At which share of N replaced by P does the lattice parameter b of Ge2N2O (Cmc2_1) reach 5.8075 Å, within 0.0020 Å? Calculations with HSE06 in the unnamed code answer this. Calculations can be done at 0, 4.17, 6.25 and 12.5 % and at no other setting.

The search begins at 12.5 %, with a result of 5.8463 Å. A value that is too high at the outermost setting leaves a single direction open. The search therefore continues with 6.25 % and obtains 5.8143 Å. By a linear estimate from the last two runs, the target lies at about 4.9 %. The next run is at 4.17 %, the nearest available setting, and gives 5.8087 Å. This agrees with 5.8075 Å to within the tolerance, and the search is complete.